We searched for the strain along [0001] under uniaxial stress at which the product of resistivity and mean free path of LaAl2Ge2 (P-3m1) equals 18.553 ×10⁻¹⁶ Ω m² to within 0.009 ×10⁻¹⁶ Ω m². All runs used r2SCAN as implemented in the unnamed plane-wave code. Only the settings -2, -1, 0, +1 and +2 % can be computed.

We started at +1 % and obtained 18.323 ×10⁻¹⁶ Ω m². Since one run alone gives no direction and the value was too low, a second run followed at 0 %. It yielded 18.532 ×10⁻¹⁶ Ω m². A further step in the same direction, to -1 %, gave 18.576 ×10⁻¹⁶ Ω m². The search ends without a suitable setting. The neighbouring settings -1 % and 0 % bracket the target of 18.553 ×10⁻¹⁶ Ω m². Both results lie outside the tolerance. The nearer result is 18.532 ×10⁻¹⁶ Ω m², obtained at 0 %. Linear interpolation places the target at about -0.5 %.